We want the strain along [001] under uniaxial stress at which Zr2Al3In3 (P-4m2) has a volume per atom of 20.06 Å³, to within 0.01 Å³, and we find it with PBE calculations in GPAW. Only -1.5, 0, +1.5 and +3 % are available as settings for the runs.

The first run, at 0 %, gives 19.99 Å³. With the current value too low, we can use a simple physical fact. Stretching a crystal usually gives it more volume. Following this, the search moves to +3 % and obtains 20.13 Å³. On a straight line through the last two points, the target sits at about +1.5 %. The closest setting available is +1.5 %, with a result of 20.06 Å³. This meets the target of 20.06 Å³ within the tolerance, so no further runs are needed. In all, the search took three runs.

The table below lists every run described above, in the order in which they were made.

\begin{tabular}{lr}
\hline
strain (\%) & volume per atom (Å³) \\
\hline
0 & 19.99 \\
3 & 20.13 \\
1.5 & 20.06 \\
\hline
\end{tabular}